# Finding the share of S replaced by Se that gives Mo4Te5S3 (Cm) a set mean nearest-neighbour distance

The question is which share of S replaced by Se brings the mean nearest-neighbour distance of Mo4Te5S3 (Cm) to 2.5583 Å, within 0.0030 Å. Each run uses rev-vdW-DF2 in VASP 6.6.1. Available settings for runs: 0, 33.3, 66.7 and 100 %, and none in between.

The search starts at 100 % and gets 2.6247 Å. The first run used the extreme setting and gave a value that is too high, so only settings on one side remain. The next is 33.3 %, which gives 2.5579 Å. This is within tolerance of the target, 2.5583 Å, and the search ends after two runs.